Using PBE in SIESTA, I searched for the pressure that brings the density of Nb3Co2NiRu6 (Pmm2) to 10.84 g/cm³, within 0.02 g/cm³. The settings are limited to 0, 4, 8 and 12 GPa, so any run has to use one of them.

My first run was at 0 GPa. It gave 10.51 g/cm³. At this point the result was too low. It is known that pressure raises the density, and that told me which side to search on. The next setting was 8 GPa, with a result of 10.83 g/cm³. Since this lies within the tolerance, no further runs were needed. The search took two runs in total.